Runs with PBE in VASP 6.6.1 are used to find the biaxial strain in the (110) plane at which Al4Co3Rh (Im-3m) has a density of 6.76 g/cm³, to within 0.01 g/cm³. Calculations are available only at the following settings: -2.25, -1.5, -0.75 and 0 %.

Starting at -0.75 %, the result is 6.69 g/cm³.
The next run uses -2.25 % and gives 6.84 g/cm³. This choice follows from the value so far being too low, since stretching a crystal usually lowers its density.
Drawing a straight line through the last two results gives about -1.45 % for the target. The run is made at -1.5 %, the nearest available setting, and yields 6.76 g/cm³.
That is close enough to 6.76 g/cm³, and no further runs are made. In total three runs were needed.